The search looks among 11 crystals of space group Pmm2 for one with a density of 5.79 g/cm³, within 0.40 g/cm³. Candidates are calculated one by one with PBEsol in VASP. Known values of the mean atomic mass for all candidates are given below.

| candidate | mean atomic mass (u) |
|---|---|
| CsRb5Au2Ge8 | 96 |
| TaNbCN | 75 |
| Ni2PtSi2Ge | 74 |
| ZrNb3Si4 | 60 |
| TaW3C2N2 | 98 |
| CoCu2RhIr2 | 112 |
| Al2InAuP4 | 61 |
| NiCuAgSn | 87 |
| ZnBeTeSe | 70 |
| SrSn2PbO6 | 63 |
| Si4GeC3 | 28 |

The choice among crystals of space group Pmm2 is guided by earlier results. Within crystals of space group Pmm2, a higher mean atomic mass mostly comes with a higher density. First, Ni2PtSi2Ge is calculated: 9.44 g/cm³. Since the value is above the target, ZrNb3Si4 is chosen for its lower mean atomic mass of 60 u. Its result is 6.29 g/cm³. The target lies below this value, so Si4GeC3, at a lower mean atomic mass of 28 u, is calculated next: 3.75 g/cm³. Over three runs, no crystal with the wanted mean atomic mass was found. The rule guiding the search, together with the results, puts this value between 28 u and 60 u. None of the untried candidates lies in that interval. ZrNb3Si4 came closest, at 6.29 g/cm³.